### Determination of the share of Sn replaced by Ge at which YMn6Sn6 (P6/mmm) attains a target lattice parameter c

The question addressed was at which share of Sn replaced by Ge the lattice parameter c of YMn6Sn6 (P6/mmm) attains 8.8399 Å, within 0.0400 Å. It was answered by PBE calculations performed with VASP. Calculations can be performed only at the following settings: 0, 16.7, 66.7, 83.3 and 100 %.

The first run, at 66.7 %, gave 8.5309 Å. The first value lies below the target. To establish which way to proceed, a second run was carried out at 100 %. The result was 8.1554 Å. According to a straight line through the last two runs, the target lies at about 39 %. The closest setting available, 16.7 %, gave 8.8200 Å. The tolerance is met, and the search is concluded with three runs in total.

A record of the runs, in the order in which they were made, is given below.

| share replaced (%) | c (Å) |
|---|---|
| 66.7 | 8.5309 |
| 100 | 8.1554 |
| 16.7 | 8.8200 |